Using EAM in LAMMPS, we will calculate the elastic constant C44 of 13 crystals of space group P3m1 that contain platinum one by one until we find one at 65 GPa, allowing a deviation of 1 GPa. Before we start, let's look at the volume per atom of each candidate, as found in earlier calculations.

| candidate | volume per atom (Å³) |
|---|---|
| CuAgPt | 14.372 |
| FeNiPt2 | 12.919 |
| Fe3NiPdPt | 12.114 |
| Fe3CoNiPt | 11.458 |
| Fe2Co7Pt | 11.549 |
| NiPdPt | 13.568 |
| Cu3AgPt2 | 13.451 |
| Al6NiCuPt2 | 15.841 |
| FeNiPt | 12.133 |
| CoNi2Cu2Pt | 11.801 |
| Co2Ni2PdPt | 12.380 |
| Co5Ni2Pt3 | 12.451 |
| FeCo3Pt2 | 12.497 |

What do earlier results for crystals of space group P3m1 that contain platinum tell us? Mostly, a larger volume per atom goes together with a lower elastic constant C44, and we will let this guide the choice.

First on the list is FeCo3Pt2, which gives an elastic constant C44 of 55 GPa. Because the result is too low, we choose Fe3CoNiPt, whose volume per atom of 11.458 Å³ is smaller. Its result is 66 GPa. That value is close enough to the target of 65 GPa, and this crystal is the one the search was after. It took two runs.